**Cu2GeSnO6 (Pmm2): density as controlled by biaxial strain in the (001) plane**

The question addressed here is what biaxial strain in the (001) plane gives Cu2GeSnO6 (Pmm2) a density of 5.87 g/cm³, to within 0.01 g/cm³. Each step is a calculation with r2SCAN+D3(BJ), carried out in VASP 6.6.1. The available settings are limited to -1.5, -1, -0.5 and 0 %.

Starting at 0 %, the value obtained is 5.80 g/cm³.

It is known that stretching a crystal usually lowers its density. As the value at this point was too low, -1 % was chosen next and returned 5.87 g/cm³.

That lies close enough to 5.87 g/cm³, and the search stops after two runs.